## Volume per atom of GaP (zinc blende) as a function of share of P replaced by Sb

The volume per atom of GaP (zinc blende) depends on the share of P replaced by Sb. The setting at which it reaches 20.8 Å³, within 0.4 Å³, is located here by calculations with PBEsol in VASP. It should be understood that results can be obtained solely at 0, 25, 50, 75 and 100 %.

The search begins at 25 %, where the value obtained is 22.0 Å³. This is too high. Since a single run does not show in which direction to proceed, a second run is made at 75 %. It gives 26.2 Å³.

A straight line through the last two runs reaches the target at about 11 %. The nearest available setting is 0 %, which gives 20.1 Å³. The target of 20.8 Å³ lies between the results for the neighbouring settings 0 % and 25 %, but neither result is within the tolerance. The closer of the two is 0 %, with 20.1 Å³. A straight line between the two results reaches the target at about 9 %.